# Screening crystals of space group Fm-3m for a target maximum zone-centre phonon frequency without LO shift

Target: a maximum zone-centre phonon frequency without LO shift of 488.12 cm⁻¹, within 20.00 cm⁻¹, among 13 crystals of space group Fm-3m. Calculations run one candidate at a time, with PBEsol in VASP. Earlier calculations give the mean nearest-neighbour distance of every candidate:

\begin{tabular}{lr}
\hline
candidate & mean nearest-neighbour distance (Å) \\
\hline
BaTi2PbO6 & 2.14 \\
MnNi6Pt & 2.52 \\
Ba2ZrSnO6 & 2.24 \\
KNa2TlF6 & 2.40 \\
Ba2MnWO6 & 2.15 \\
Cs2AgSbCl6 & 2.86 \\
Na3In & 3.34 \\
Mg2HfTiO6 & 2.09 \\
Cs2AgBiBr6 & 3.00 \\
Ba2TiSiO6 & 2.05 \\
K2OsBr6 & 2.73 \\
Cs2NaInCl6 & 2.78 \\
CaSnF6 & 2.01 \\
\hline
\end{tabular}

The choice follows earlier results for crystals of space group Fm-3m: those with a larger mean nearest-neighbour distance mostly have a lower maximum zone-centre phonon frequency without LO shift.

Na3In is calculated first and gives 149.18 cm⁻¹.

Since the value is too low, Cs2NaInCl6 is tried next for its smaller mean nearest-neighbour distance of 2.78 Å. It gives 285.67 cm⁻¹.

To raise the result, the next crystal has a smaller mean nearest-neighbour distance: MnNi6Pt, at 2.52 Å. Its calculation gives 293.05 cm⁻¹.

That is below the target, so the next candidate should have a smaller mean nearest-neighbour distance: Ba2ZrSnO6, whose mean nearest-neighbour distance is 2.24 Å. It gives 772.12 cm⁻¹.

A linear estimate from the last two results points to a mean nearest-neighbour distance near 2.41 Å. The closest remaining candidate is KNa2TlF6, at 2.40 Å, which gives 500.84 cm⁻¹.

This is the crystal sought, and the search ends.